Picking one of the crystals of space group R-3m by its longitudinal speed of sound

We look for a crystal with a longitudinal speed of sound of 3.0 km/s, within 0.2 km/s. There are 11 crystals of space group R-3m to choose from. Each candidate is calculated on its own, with PET-OMAD-S in UPET.

For each candidate, the mean nearest-neighbour distance is known from earlier work. Here are the values.

| candidate | mean nearest-neighbour distance (Å) |
|---|---|
| V2AlC | 2.184 |
| Zr2AlRh4Pb | 2.636 |
| Ti3SiS8 | 2.352 |
| GaAuTe2 | 2.863 |
| LuHf2B6 | 2.048 |
| Sc4AlN5 | 2.185 |
| NaSbTe2 | 3.106 |
| Ba2NCl | 2.898 |
| Hf2Ti2VN5 | 2.140 |
| Sc8AlInN10 | 2.214 |
| BaGeF6 | 1.937 |

Among crystals of space group R-3m, the longitudinal speed of sound is mostly lower where the mean nearest-neighbour distance is larger. This is known from earlier results. We choose candidates with it in mind.

We start with Hf2Ti2VN5. Its longitudinal speed of sound comes out as 7.0 km/s.

The result is too high, so we go to a larger mean nearest-neighbour distance. The next candidate is Ba2NCl (mean nearest-neighbour distance 2.898 Å). We get 3.6 km/s.

From the last two points, a straight line suggests a mean nearest-neighbour distance near 3.032 Å. We take NaSbTe2, which has 3.106 Å. The result is 3.1 km/s.

This value is close enough to 3.0 km/s. We have found our crystal.